### The density of states near the Fermi level of crystals of space group P6_3mc: a screening study

Here the question is which of 10 crystals of space group P6_3mc reaches a density of states near the Fermi level of 0.344 states/eV per atom, give or take 0.020 states/eV per atom. The density of states near the Fermi level is computed for one candidate at a time, with rev-vdW-DF2 in VASP 6.6.1.

Each candidate is listed with its mean atomic mass, which is known beforehand.

```
candidate  mean atomic mass (u)
MnTe2                    103.38
ReTeS                    115.29
GeS                       52.34
SnTe2                    124.64
VTe2                     102.05
MoPI                      84.61
TiTe2                    101.02
PtTeSe                   133.88
NbTeSe                    99.83
TiSe2                     68.60
```

For crystals of space group P6_3mc, earlier results suggest that the density of states near the Fermi level is mostly higher where the mean atomic mass is higher. We use this as a guide. Starting with ReTeS, we obtain 0.810 states/eV per atom. Because the last result is too high, the next choice is TiSe2, a crystal with a lower mean atomic mass (68.60 u). It gives 0.347 states/eV per atom. This crystal therefore meets the target of 0.344 states/eV per atom, and the search is complete.